### Solution: tuning the birefringence of BaTiO3 (R3m) through the biaxial strain in the (0001) plane

I search for the biaxial strain in the (0001) plane at which the birefringence of BaTiO3 (R3m) comes to -0.204, accepting a deviation of 0.006. Each run is a PBE calculation in VASP 6.6.1. I can only carry out calculations at -3, -1.5, 0, +1.5 and +3 % and at no other setting.

At +1.5 % I obtain -0.177. Since the result is too high and a single run shows no direction, I add a run at +3 %. It yields -0.207. I am now within the tolerance of the target and stop after two runs. If I interpolate between the runs, the value -0.204 falls at about +2.85 %.